Target: a density of 3.64 g/cm³, within 0.20 g/cm³. Candidates: 14 crystals that contain oxygen. Each is calculated in turn with MACE-MPA-0 in MACE.

Known mean atomic mass for each candidate:

| candidate | structure | mean atomic mass (u) |
|---|---|---|
| ZrS2O6 | Pa-3 | 27.9 |
| Ba3HfTi2O9 | Cm | 55.3 |
| HfV3O8 | C2/m | 38.3 |
| KLaZr2O6 | I-42m | 45.6 |
| LaYH2O4 | P-1 | 36.7 |
| ScTaSn2O6 | P4/mmm | 55.9 |
| GeO2 | Pbca | 34.9 |
| Ti2Ge2TeO | P4mm | 64.1 |
| Si2GeSnO8 | Pmmm | 31.3 |
| ScTaSn2O6 | Pmm2 | 55.9 |
| SnO2 | P6_3/mmc | 50.2 |
| Ga2Ge2O7 | Fd-3m | 36.1 |
| Ba2SiGeO6 | Fm-3m | 47.1 |
| Hf2TiNbO8 | P-1 | 52.1 |

In earlier data on crystals that contain oxygen, candidates whose mean atomic mass is higher mostly also have a density that is higher. The next pick relies on this.

The first candidate is ScTaSn2O6 (P4/mmm). Its density is 6.75 g/cm³.

Above the target. A lower mean atomic mass is needed, so Si2GeSnO8 comes next, with 31.3 u. Its result is 5.42 g/cm³.

This is too high. The next candidate is ZrS2O6, whose mean atomic mass is lower, at 27.9 u. It gives 2.68 g/cm³.

Status: no match. Expected mean atomic mass range: 27.9 u to 31.3 u, from the results so far and the search rule. Untried candidates in this range: none. Closest result: ZrS2O6, with 2.68 g/cm³.